We need the pressure that brings the mean nearest-neighbour distance of ThB12 (Fm-3m) to 1.8320 Å, within 0.0010 Å. Runs are made with SevenNet-l3i5 in SevenNet. Results can be obtained only for 0, 2.5, 5 and 10 GPa.

Start at 5 GPa. Result: 1.8172 Å.

The last result was too low. The next step follows because pressure usually brings the atoms closer together. It is 0 GPa, which gives 1.8318 Å.

The target was 1.8320 Å. This result is within the tolerance, so the search stops.